Screening crystals of space group R-3m that contain selenium by elastic constant C33

There are 13 candidates, all crystals of space group R-3m that contain selenium. The goal is an elastic constant C33 of 42 GPa, with a tolerance of 3 GPa. Calculations use LDA in CP2K, one crystal at a time.

Each candidate has a formation energy from earlier calculations. These are listed below.

| candidate | formation energy (eV/atom) |
|---|---|
| ZnGeSe2 | −0.31 |
| In2Se3 | −0.50 |
| Hg2SeS | −0.16 |
| GeBi2Se4 | −0.08 |
| GeBi2Te2Se2 | −0.02 |
| CdPbSe2 | −0.48 |
| Ge2SeS | −0.27 |
| La2Se3 | −1.85 |
| Sc2Se3 | −1.73 |
| Pb2SeS | −0.56 |
| Y2Se3 | −1.88 |
| Sc2Te2Se | −1.42 |
| Cd2SeS | −0.51 |

Among crystals of space group R-3m that contain selenium, a higher formation energy mostly goes with a higher elastic constant C33. Earlier results show this. The choice of candidate follows it.

1. Candidate one is Cd2SeS. Result: 122 GPa.
2. The result exceeds the target. So the search moves to a lower formation energy, picking Y2Se3 (−1.88 eV/atom). The result is 42 GPa.

This is the crystal sought. The search ends.